**Finding a target Young's modulus among crystals of space group R-3m**

The question is which of these 14 crystals of space group R-3m has a Young's modulus of 210.4 GPa, within 10.0 GPa. The Young's modulus is calculated with PET-OMat-S in UPET 0.3.1, one candidate at a time.

The mean nearest-neighbour distance of each candidate is already known from earlier calculations:

| candidate | mean nearest-neighbour distance (Å) |
|---|---|
| Sn8Te4SeS3 | 3.0228 |
| ScTaC2 | 2.2529 |
| ZnFe2Co4Si | 2.4092 |
| Ge5TeSe2S2 | 2.8009 |
| MgSnN2 | 2.2477 |
| Zr2VZn3 | 2.7406 |
| ZrSi3Ge2N8 | 1.9170 |
| Y2Sc3N5 | 2.3216 |
| ZrHf4N5 | 2.2594 |
| TaCr4C5 | 2.0717 |
| Li2Cr3SeO8 | 1.9713 |
| ZnSnSe2 | 2.8036 |
| LiScTe2 | 2.9577 |
| Ac4MgHgGe2 | 3.4215 |

In earlier results for crystals of space group R-3m, the mean nearest-neighbour distance and the Young's modulus mostly move in opposite directions. A larger mean nearest-neighbour distance therefore points to a lower Young's modulus, and that guides the choice. Starting with MgSnN2, the calculated Young's modulus is 263.1 GPa. The result is above the target, so I moved to a crystal with a larger mean nearest-neighbour distance, namely ZnFe2Co4Si at 2.4092 Å. It gives 234.0 GPa. To bring the value down, the next candidate has a larger mean nearest-neighbour distance: Zr2VZn3 (2.7406 Å). The result is 102.0 GPa. After three runs, the search ends without a match. Going by the results so far and the rule that guided the search, the crystal we want should have a mean nearest-neighbour distance between 2.4092 Å and 2.7406 Å, but none of the untried candidates falls in that window. The closest result was that of ZnFe2Co4Si, at 234.0 GPa.